Matching a target maximum zone-centre phonon frequency without LO shift within a set of crystals that contain fluorine

We searched 9 crystals that contain fluorine for a maximum zone-centre phonon frequency without LO shift of 670 cm⁻¹ (within 20 cm⁻¹). The maximum zone-centre phonon frequency without LO shift of each candidate was computed in turn with PBE in Quantum ESPRESSO 7.5. For reference, the table below lists the mean nearest-neighbour distance of each candidate, taken from earlier calculations.

| candidate | structure | mean nearest-neighbour distance (Å) |
|---|---|---|
| BaSrF4 | R-3m | 2.57 |
| CsBiF6 | R-3 | 2.18 |
| CaLiGaF6 | P-31c | 1.98 |
| CsBe2BO3F2 | R32 | 1.64 |
| CaLiAlF6 | P-31c | 1.91 |
| Li2HfF6 | P-31m | 2.03 |
| BaCdF4 | P4/mmm | 2.49 |
| BeF2 | P3_121 | 1.56 |
| MgNiF4 | Cmmm | 2.02 |

Earlier work on crystals that contain fluorine shows that their mean nearest-neighbour distance and maximum zone-centre phonon frequency without LO shift mostly move in opposite directions: a larger mean nearest-neighbour distance tends to mean a lower maximum zone-centre phonon frequency without LO shift. This informs our choice.

We begin with CaLiGaF6, whose maximum zone-centre phonon frequency without LO shift comes out at 550 cm⁻¹.

Being below the target, this calls for a candidate with a smaller mean nearest-neighbour distance. CaLiAlF6, at 1.91 Å, gives 675 cm⁻¹.

The result falls within the tolerance, so this is the crystal the search was after.